## Search over pressure for a given mean nearest-neighbour distance in NbO2 (rutile)

At which pressure does the mean nearest-neighbour distance of NbO2 (rutile) reach 2.006 Å, within 0.001 Å? This is answered with PBEsol calculations in Quantum ESPRESSO. The accessible settings are limited to 0, 2, 4, 6 and 8 GPa, and no intermediate values can be run.

The first run, at 0 GPa, gives 2.013 Å. At this stage the value is too high. Given that pressure usually brings the atoms closer together, 2 GPa is the setting to try next, and it gives 2.006 Å. This is within the tolerance of the target, and the search ends.